The task is to find a crystal with a band gap of 2.41 eV, within 0.10 eV, among 9 crystals that contain silicon. The band gap of each candidate is computed separately with r2SCAN in the unnamed code.

The table lists the mean nearest-neighbour distance of every candidate, taken from earlier calculations.

| candidate | structure | mean nearest-neighbour distance (Å) |
|---|---|---|
| Ta2Co4Si3Ge | Amm2 | 2.3131 |
| SiGeSn2O8 | P2/m | 1.8757 |
| MgZn7Si4 | P-43m | 2.5366 |
| ZrHfSiGeO8 | Pmmm | 1.9173 |
| SiGe11 | Cm | 2.4369 |
| CoPd2W2Si4 | P3m1 | 2.3903 |
| Si3GeO8 | P2/m | 1.7850 |
| SnSiO4 | F-43m | 1.6572 |
| TiVSiGe | Cmm2 | 2.5079 |

Earlier results for crystals that contain silicon show that those with a larger mean nearest-neighbour distance mostly have a smaller band gap. This guides the choice of the next candidate.

For MgZn7Si4, the first candidate, the calculation gives 0.00 eV. The result falls short of the target. We therefore choose ZrHfSiGeO8, whose mean nearest-neighbour distance is smaller (1.9173 Å), and obtain 2.21 eV. A linear estimate based on the last two runs points to a mean nearest-neighbour distance of about 1.8613 Å. SiGeSn2O8, at 1.8757 Å, is the nearest remaining choice and gives 2.34 eV. This is the required crystal. The search took three runs.